**Which biaxial strain in the (0001) plane gives HfSeS (P-3m1) the wanted maximum zone-centre phonon frequency without LO shift?**

Here I looked for the biaxial strain in the (0001) plane that gives HfSeS (P-3m1) a maximum zone-centre phonon frequency without LO shift of 302.6 cm⁻¹, allowing a deviation of 1.0 cm⁻¹. All runs used PBE+D3(BJ) in the unnamed plane-wave code. Keep in mind that we can only run the calculations at -1.5, 0, +1.5 and +3 %, so the answer has to be one of those settings.

The first run, at 0 %, gives 320.4 cm⁻¹. That is too high, and one run alone does not tell which way to go, so the second run is at -1.5 %. It gives 329.5 cm⁻¹. The last two points, joined by a straight line, hit the target at about +2.9 %. The nearest setting to that is +3 %, which comes out at 303.1 cm⁻¹. Since this is within the tolerance, the search is finished, with three runs in total.